This entry documents a search for the biaxial strain in the (0001) plane at which Y3C2Br (P-3m1) attains a band gap of 0.40 eV (tolerance 0.01 eV), using r2SCAN in Quantum ESPRESSO. Prior to these calculations, all structures had been relaxed using LDA. Calculations are available only at the following settings: -1.5, -0.75, 0, +0.75 and +1.5 %.

The first run, at −1.5 %, gives 0.32 eV.
A value that is too low at the outermost setting leaves only one direction open. This was the outcome of the first run, and the search continued with 0 %, which gave 0.40 eV.
With this result the target of 0.40 eV is met within the tolerance, and the search ends.